At which pressure does the density of BaClF (P4/nmm) reach 4.754 g/cm³, within 0.020 g/cm³? Calculations with r2SCAN in GPAW 26.7.0 answer this. At settings other than 0, 1.5, 3 and 4.5 GPa, no runs can be done.

At 4.5 GPa, the first run gives 4.873 g/cm³. Next is 1.5 GPa, chosen because pressure raises the density and the value so far is too high. It gives 4.635 g/cm³. A straight line through the last two runs reaches the target at about 3.0 GPa. The nearest available setting, 3 GPa, gives 4.760 g/cm³. This falls within the tolerance, so the search for 4.754 g/cm³ ends with three runs.